Question: which of 12 crystals that contain arsenic has a band gap of 2.5 eV, within 0.2 eV? We calculate the band gap with r2SCAN0 in VASP, one candidate at a time. Structure relaxation was done separately, with r2SCAN.

The mean atomic mass of every candidate is already known:

| candidate | structure | mean atomic mass (u) |
|---|---|---|
| In5Sb2As2P | R3m | 100 |
| Ga5Sb2As2P | R3m | 77 |
| KAs4ClO6 | P6/mmm | 39 |
| MgHgGePbAs4 | I-4 | 101 |
| Al4AsP3 | Amm2 | 34 |
| NbCd2SbAs4 | Pmm2 | 92 |
| GaAs | wurtzite | 72 |
| In6Sb2AsP3 | P3m1 | 92 |
| Al3InAs4 | P-43m | 62 |
| AlInAs2 | I-42d | 73 |
| KAs4IO6 | P6/mmm | 47 |
| ZnSnAs2 | P-4m2 | 83 |

Earlier results for crystals that contain arsenic show that those with a higher mean atomic mass mostly have a smaller band gap. That guides the choice here.

The first crystal calculated is In5Sb2As2P. Result: 0.5 eV. Too low, so we go to a lower mean atomic mass: AlInAs2 (73 u), which gives 2.4 eV. That fits, so the search stops with this crystal after two runs.